To establish the biaxial strain in the (001) plane at which the band gap of VCoSi (half-Heusler) equaled 0.738 eV to within 0.010 eV, a series of r2SCAN calculations was run in the unnamed code. Only the settings 0, +1, +2 and +3 % were available for the calculations.

The starting point was 0 %, with a result of 0.806 eV.

An extreme setting was used first, and its result was too high. This left settings on one side only. Of these, +1 % was calculated next, with a result of 0.736 eV. The target was met at +1 %, with 0.736 eV, after two runs.